Using VASP 6.6.1 with G0W0@PBE, we vary the biaxial strain in the (001) plane for Si (diamond) until its band gap comes to 0.97 eV, within 0.01 eV. Structures used here come from earlier relaxations with PBEsol. We can run the calculation at -2.25, -1.5, -0.75 and 0 %, but not at any other setting.

The search begins at 0 %, which gives 1.06 eV.

Run one was made at the edge of the available settings. Its value was too high, which leaves settings on one side only. Setting -0.75 % comes next and gives 0.97 eV.

With this, the target is met and the search is complete.